Which biaxial strain in the (100) plane gives SiGeO4 (P2_1) a density of 3.335 g/cm³, within 0.009 g/cm³? Runs with r2SCAN in VASP settle the question. Calculations are available only at the following settings: -3, -2, -1 and 0 %.

The run at 0 % comes first and gives 3.156 g/cm³.
Because stretching a crystal usually lowers its density and the value so far is too low, -1 % is the setting to try next. It gives 3.216 g/cm³.
By a linear estimate, the target lies at about -3.0 %. The next run uses the nearest available setting, -3 %, and gives 3.340 g/cm³.
This is within the tolerance, which ends the search after three runs.

The following table gives every run in order of execution.

```
strain (%)	density (g/cm³)
0	3.156
-1	3.216
-3	3.340
```